We're looking through 10 crystals that contain aluminium for a density of 6.71 g/cm³, with a tolerance of 0.20 g/cm³. The density of each candidate is calculated with MACE-MPA-0 in MACE 0.3.16 as we go.

Already known for each candidate is its mean atomic mass, shown below.

```
candidate            mean atomic mass (u)
Al5In2 (R-3m)                       52.08
AlGa5As5P (P3m1)                    65.10
AlBiO3 (R-3c)                       56.79
Al2InP3 (I-4m2)                     43.62
Zr4Al3C6 (P6_3/mmc)                 39.84
ScAl3Ga2N6 (Cm)                     29.12
Al3Ir (P-6m2)                       68.29
MgHf4Al6Au (C2/m)                   91.43
Mg2Mn3AlSe8 (R-3m)                  62.30
BeAl2O4 (Pnma)                      18.14
```

Earlier results for crystals that contain aluminium show that those with a higher mean atomic mass mostly have a higher density, so we use that to choose.

1. The search opens with MgHf4Al6Au, with a density of 8.50 g/cm³.
2. The value is too high. A crystal with a lower mean atomic mass is taken next, Al3Ir (68.29 u), and gives 7.54 g/cm³.
3. Drawing a straight line through these two points, the target falls near a mean atomic mass of 48.28 u. Closest among the remaining crystals is Al5In2 (52.08 u), which gives 4.41 g/cm³.
4. Taking a straight line through the last two results, the target lands at a mean atomic mass near 63.99 u, so we try AlGa5As5P, at 65.10 u, and get 4.66 g/cm³.

So this is where the search ends up after four runs. From the results so far and the rule we used to steer it, the crystal we want should have a mean atomic mass between 65.10 u and 68.29 u, with 6.71 g/cm³ as the goal. None of the candidates we haven't tried yet falls inside that range. The closest result was for Al3Ir, at 7.54 g/cm³.